This entry tracks a search for the strain along [110] under uniaxial stress that brings the mean nearest-neighbour distance of Ni3Pd (P4/mmm) to 2.4929 Å, within 0.0020 Å, using CHGNet 0.3.0 calculations in the chgnet package. Bear in mind that we can only look at -3.6, -2.4, -1.2 and 0 %, since those are the settings for which runs can be done here.

Starting from 0 %, the first result is 2.5155 Å. The value so far is too high. Since stretching a crystal usually moves its atoms apart, the next setting to try is −1.2 %, which gives 2.5053 Å. A straight-line estimate through the last two runs lands at about −2.7 %. Since −2.4 % is the nearest available setting, that was run next, giving 2.4960 Å. Still short of the target, though in the right direction. A run further along, at −3.6 %, yields 2.4874 Å. Neither −3.6 % nor −2.4 % gives a result within the tolerance, although these two neighbours enclose the target of 2.4929 Å. A straight line between their results reaches the target near −2.8 %. The best available setting is −2.4 %, which gives 2.4960 Å.